Finding the biaxial strain in the (110) plane at which GaInAsP (P-4m2) reaches the wanted volume per atom

At what biaxial strain in the (110) plane does GaInAsP (P-4m2) reach a volume per atom of 24.337 Å³, to within 0.050 Å³? I run PBE calculations in the unnamed plane-wave code to answer that. The available runs cover -3.6, -2.4, -1.2 and 0 %, with nothing in between.

The first run, at 0 %, gives 25.004 Å³. At this point the result is too high, and stretching a crystal usually gives it more volume. That points to -2.4 %, and the run there gives 24.357 Å³. That is within the tolerance, and the search stops here.